**Search over share of Na replaced by Li for a set volume per atom of NaScNCl (R3m)**

The question is which share of Na replaced by Li brings the volume per atom of NaScNCl (R3m) to 14.72 Å³, within 0.10 Å³. Calculations with PBEsol in VASP 6.6.1 answer it. Runs are possible only at 0, 33.3, 66.7 and 100 %.

The search starts at 100 %. The result is 13.80 Å³.

The first setting lay at the edge of the range. The resulting value was too low. The search could only continue in one direction. It continued with 66.7 %. The value there is 14.69 Å³. The result lies within the tolerance. No further runs are needed.